Calculations with PBEsol in GPAW were run for AlNi (CsCl type) to find the biaxial strain in the (001) plane giving a Drude plasma energy of 7.19 eV, within 0.01 eV. Runs could be carried out only at 0, +0.75, +1.5 and +2.25 %.

The search began with a run at +1.5 % and a result of 7.17 eV. This came out too low, but one run alone did not show the direction, so a second run followed at +0.75 %, giving 7.20 eV. This met the requirement, and no further runs were made. An interpolation between the runs gave about +1.000 % as the setting for exactly 7.19 eV.